Here's the question. We have 11 crystals that contain hafnium. Which one has a band gap of 3.27 eV, within 0.20 eV? We calculate the band gap with HSE06 in VASP, one candidate at a time. The geometries here were relaxed with PBEsol first. These calculations used them as they were. First, the mean atomic mass. We already have it for all of them:

```
candidate  structure  mean atomic mass (u)
HfSiS         P4/nmm                 79.55
HfVSe4            Pc                 90.89
Hf2VN3        P2_1/m                 74.99
Sr2HfPbO6     P4/mmm                 65.69
ZrHfGe2O8      I-4m2                 45.25
BaHfN2           R3m                 85.96
ZrHfVSe6        P3m1                 88.28
Hf5TiN6       P4/mmm                 85.36
HfSn3O8         Cmmm                 55.22
BaHf2PbO6       Amm2                 79.75
Zr3HfO8           Cm                 48.35
```

In crystals that contain hafnium, earlier results link the two the other way round. A higher mean atomic mass mostly means a smaller band gap. We let that steer the choice.

1. We start with BaHf2PbO6. Its band gap comes out at 5.08 eV.
2. That's above the target. We go for a higher mean atomic mass: HfVSe4, with 90.89 u. Result: 0.00 eV.
3. Put a straight line through the last two results. It puts the target at a mean atomic mass of about 83.72 u. Of those left, Hf5TiN6 comes closest, at 85.36 u. It gives 0.00 eV.

That was three runs in total. Put the results next to the search rule and we get a window for the mean atomic mass, from 79.75 u to 85.36 u. None of the untried crystals fits in that window. The nearest value we saw was for BaHf2PbO6: 5.08 eV.